Searching crystals that contain antimony for a given shear modulus

Among 15 crystals that contain antimony, one is sought whose shear modulus is 6.8 GPa, within 0.9 GPa. Each candidate is calculated in turn, using PBE+D3(BJ) in VASP.

The table below lists the formation energy of each candidate. These values come from earlier calculations.

| candidate | formation energy (eV/atom) |
|---|---|
| SnBi2Sb2Te7 (P-3m1) | -0.2019 |
| BiSbSe3 (R3m) | -0.3338 |
| BiSbS3 (R3m) | -0.3992 |
| AgSbBr4 (P2/m) | -0.6885 |
| Sb2Te2ICl (P3m1) | -0.4379 |
| Sb4Se3S3 (P2/m) | -0.2943 |
| Be2SbI (P3m1) | 0.1113 |
| SbAsSe3 (R3m) | -0.1905 |
| Bi2Sb2Te3S3 (R3m) | -0.3061 |
| Sb4Te5Se (C2/m) | -0.1537 |
| InSbSe3 (R3m) | -0.3936 |
| Tl2BiSb (P4/mmm) | 0.0128 |
| AgSbI4 (P3m1) | -0.4004 |
| BiSbI6 (P312) | -0.7236 |
| Al2SbAs (P-4m2) | -0.2129 |

The choice is guided by earlier results. For crystals that contain antimony, those with a higher formation energy mostly show a higher shear modulus.

The search begins with Be2SbI, which gives 21.4 GPa. Since this is too high, Al2SbAs is chosen next. Its formation energy, -0.2129 eV/atom, is lower. It gives 33.9 GPa. This is further from the target than before, although the rule of thumb said otherwise. The case of Al2SbAs shows that the formation energy is not all that counts. The search goes on. Because the last result is too high, the search moves to a crystal with a lower formation energy, namely BiSbI6 (-0.7236 eV/atom). The result is 6.2 GPa. So this crystal meets the target of 6.8 GPa. The search stops.